Screening crystals of space group Fm-3m that contain oxygen for one particular longitudinal speed of sound

The task is to find, among 11 crystals of space group Fm-3m that contain oxygen, one with a longitudinal speed of sound of 8.49 km/s, give or take 0.10 km/s. Each candidate is calculated in turn with PBEsol in VASP. Before any calculation, the mean atomic mass of every candidate is at hand:

```
candidate,mean atomic mass (u)
HfTiPb2O6,73.7
LaScAl2O6,33.4
Sr2ZrTiO6,41.0
Ba2TaAlO6,57.9
Na2NbVO6,28.6
Cs2NbSbO6,57.6
CsKBi2O6,68.6
Sr6HfO8,55.5
SrMgTi2O6,30.4
NaCeTi2O6,35.5
BaCaTi2O6,36.9
```

For crystals of space group Fm-3m that contain oxygen, the mean atomic mass and the longitudinal speed of sound tend to move in opposite directions. Earlier results show that a higher mean atomic mass mostly means a lower longitudinal speed of sound. The search follows that hint.

Starting with NaCeTi2O6, we get 8.06 km/s.

The result falls short. We turn to a crystal with a lower mean atomic mass: SrMgTi2O6, at 30.4 u. Its result is 8.67 km/s.

A linear estimate from the last two results points to a mean atomic mass near 31.9 u. The closest remaining candidate is LaScAl2O6, with 33.4 u. Its result is 8.54 km/s.

That makes this crystal the answer. It took three runs to find it.